**Strain normal to the plane of Na2ZnBr4 (Pnma) as a function of biaxial strain in the (001) plane**

This entry determines the biaxial strain in the (001) plane at which Na2ZnBr4 (Pnma) attains a strain normal to the plane of 1.22 %, within a tolerance of 0.10 %. The calculations use PBEsol and were run in VASP. The available settings are restricted to -1.6, -0.8, +0.8 and +1.6 %, and no intermediate values can be computed.

Starting at +1.6 %, one obtains -1.18 %. At this stage the result is too low. It is known that a crystal that is stretched in a plane usually gets thinner across it, and the search therefore moves to +0.8 %, where the value is -0.59 %. On a linear estimate from the preceding two runs, the target should be met near -1.65 %. The next run is at -1.6 %, the nearest setting available, and gives 1.24 %. This result agrees with the target of 1.22 % within the tolerance, and the search ends after three runs.